This memo records a search for the strain along [1-100] under uniaxial stress at which VWSe2S2 (P-6m2) reaches a volume per atom of 17.97 Å³, give or take 0.02 Å³. All runs use PBE+D3(BJ) in VASP. Only the following settings can be run: -2, -1, 0, +1 and +2 %.

Starting point: 0 %, with a result of 18.08 Å³. It is known that stretching a crystal usually gives it more volume. The value I have is too high, so I stepped to −2 % on the appropriate side and obtained 17.85 Å³. A linear estimate from the last two points puts the target near −1.0 %. I ran the closest setting, −1 %, and got 17.97 Å³. This value is acceptable, and I stopped the search.